The minimum direct gap of MgSe (rock salt) is to be brought to 3.986 eV, within 0.030 eV. The required biaxial strain in the (111) plane is found by runs with G0W0@PBE, done in VASP 6.6.1. Before these calculations, the structures had been relaxed with PBEsol. The runs are limited to -1.2, 0, +1.2 and +2.4 %.

At +1.2 %, a first value of 3.663 eV is obtained.
Too low a value is obtained. One run does not show the direction. A second run is therefore made at 0 %, with 3.912 eV.
The direction was right, but the step was too short. The next run is made at −1.2 %. The result is 3.978 eV.
This lies within the tolerance of the target. The search is finished after three runs.